At what biaxial strain in its plane is the film height of NbWSe2S2 (single layer) equal to 3.127 Å, within 0.006 Å? We answer with PBEsol runs in GPAW. Runs are possible only at 0, +1.5, +3 and +4.5 %.

At +3 %, the first run gives 3.165 Å. This is too high, and one run cannot show which way to go, so a second run is made at 0 %. It gives 3.241 Å. Drawing a straight line through the last two points puts the target near +4.5 %. We run the nearest setting, +4.5 %, and get 3.129 Å. Close enough to 3.127 Å, within the tolerance. Done.